At which share of In replaced by Ga does In2CdS4 (Ama2) reach a density of 4.108 g/cm³, to within 0.020 g/cm³? This is settled by PBEsol calculations run in GPAW 26.7.0. Available settings for the runs: 0, 25, 50, 75 and 100 %, and no others.

Run 1, at 25 %, comes out at 4.365 g/cm³.

Above target so far. To find out which way to go, the next run is at 0 % and gives 4.435 g/cm³.

That step went the wrong way, so the next run is on the other side, at 50 %. It gives 4.196 g/cm³.

A straight line through the last two runs reaches the target near 68 %. The nearest available setting is 75 %, which gives 4.111 g/cm³.

This meets the tolerance. Search finished.